What we set out to find was the biaxial strain in the (0001) plane that brought the minimum direct gap of GaIn2N3 (P-3m1) to 0.745 eV within 0.010 eV, using LDA (VWN) calculations in FLEUR. The structures we used had already been relaxed with PBEsol, a different method from the one used here. Only the settings -2, -1, 0 and +1 % are admissible for the calculations.

Our first try was at +1 %, which came out at 0.593 eV.

That first run, at the outermost setting, gave a value that was too low. Nothing lay past it, so we went the other way to -1 %, and the result was 0.745 eV.

This was close enough to 0.745 eV, so no further runs were needed.